We want the pressure that brings the volume per atom of MnGa2SiO6 (P-6m2) to 10.55 Å³, with a tolerance of 0.04 Å³. To find it, we run calculations with PET-OMat-S in UPET at several settings. Only the settings 0, 3, 6 and 9 GPa are open to us, so we work with these.

Our first try is at 0 GPa, and it comes out at 11.06 Å³.

The current value is too high, and pressure lowers the volume per atom. Both together point to 3 GPa as the next setting. Running it gives 10.78 Å³.

A linear estimate from the last two runs puts the target at roughly 5.5 GPa. The nearest setting we can use is 6 GPa, which gives 10.54 Å³.

The result falls within the tolerance, so the search is finished after three runs.

To keep track of the steps, the following table gives each run in turn, starting with the first.

```
pressure (GPa)  volume per atom (Å³)
0                              11.06
3                              10.78
6                              10.54
```